This search concerned the pressure needed for In4SbAsP2 (P-4m2) to reach a change in volume per atom of -10.8 %, within 0.4 %. The change in volume per atom was calculated with PBE+D4, using CP2K 2026.2. Runs could be performed only at 2, 4, 6 and 8 GPa.

The first run, at 6 GPa, gave -8.6 %. Too high a value had been obtained, and with only one run the direction was unclear. At 4 GPa, the second run gave -6.1 %.

Drawing a straight line through the last two results placed the target near 7.8 GPa. The closest setting available was 8 GPa, and it gave -10.6 %. This was within the tolerance, and the search ended there.